Dependence of the mean nearest-neighbour distance of BaZrO3 (cubic perovskite) on strain along [111] under uniaxial stress

A search was made for the strain along [111] under uniaxial stress that brought the mean nearest-neighbour distance of BaZrO3 (cubic perovskite) to 2.2870 Å, within 0.0009 Å, using calculations with revPBE in SIESTA 5.4.2. Only the settings -2.4, -1.2, 0, +1.2 and +2.4 % were accessible to the calculations.

At 0 %, the initial calculation yielded 2.3018 Å. The current value was too high, and because stretching a crystal usually moves its atoms apart, the search turned to the side this implied. At -1.2 % the result was 2.2944 Å.

A straight line through the last two results reached the target at about -2.4 %. The nearest available setting was -2.4 %, which gave 2.2872 Å. As this was within the tolerance, the search stopped at that point.